PBE calculations in VASP 6.6.1 are run one candidate at a time to find which of 11 crystals that contain aluminium has a formation energy of -0.5601 eV/atom, within 0.0700 eV/atom.

Earlier calculations give the mean nearest-neighbour distance for each candidate, as listed below.

| candidate | mean nearest-neighbour distance (Å) |
|---|---|
| Sc4AlInN6 (Cm) | 2.204 |
| Al12SbAs2P9 (Cm) | 2.401 |
| Al4Sb3P (Cm) | 2.544 |
| Ti2NbAl5 (Pmm2) | 2.758 |
| AlIn3O6 (R3) | 2.017 |
| Mg10AlIn3 (Cm) | 2.943 |
| AlFeN2O8 (C2) | 1.460 |
| AlNO4 (P3_121) | 1.449 |
| Al2Cu (I4/mcm) | 2.538 |
| YAlGa2O6 (R3) | 1.964 |
| Al6As3P2N (P31m) | 2.215 |

Guiding the choice here is a trend from earlier results for crystals that contain aluminium, in which a larger mean nearest-neighbour distance mostly comes with a higher formation energy.

Starting with YAlGa2O6, the formation energy comes out as -2.4924 eV/atom. Mg10AlIn3 follows, as its mean nearest-neighbour distance of 2.943 Å is larger and the last result was too low. The result is -0.0561 eV/atom. A straight line through the last two results puts the target at a mean nearest-neighbour distance of about 2.740 Å. Of those left, Ti2NbAl5 comes nearest (2.758 Å), and it gives -0.3916 eV/atom. From a linear estimate through the last two results, the target lies near a mean nearest-neighbour distance of 2.665 Å. The closest remaining candidate is Al4Sb3P, at 2.544 Å, giving -0.2369 eV/atom. Against the rule of thumb, Al4Sb3P lies further from the target, which shows that mean nearest-neighbour distance alone does not decide. The search continues. Al12SbAs2P9 follows, as its mean nearest-neighbour distance of 2.401 Å is smaller and the last result was too high. The result is -0.5425 eV/atom. That value lies within the tolerance, and the search among crystals ends here after five runs.